# The volume per atom of Al5GaAs3P3 (P3m1) as a function of pressure

At which pressure does the volume per atom of Al5GaAs3P3 (P3m1) reach 20.97 Å³, within 0.05 Å³? We answered this with calculations using CHGNet 0.3.0 in the chgnet package. The available runs are restricted to 0, 1, 2 and 4 GPa, and intermediate settings were not computed.

A first calculation at 0 GPa yields 22.01 Å³. So far the result is too high. Because pressure lowers the volume per atom, the search continued with 2 GPa and obtained 21.43 Å³. By a linear estimate from the last two results the target lies near 3.6 GPa, so the next run was at 4 GPa, the closest available, giving 20.96 Å³. This is within the tolerance, which ends the search after three runs.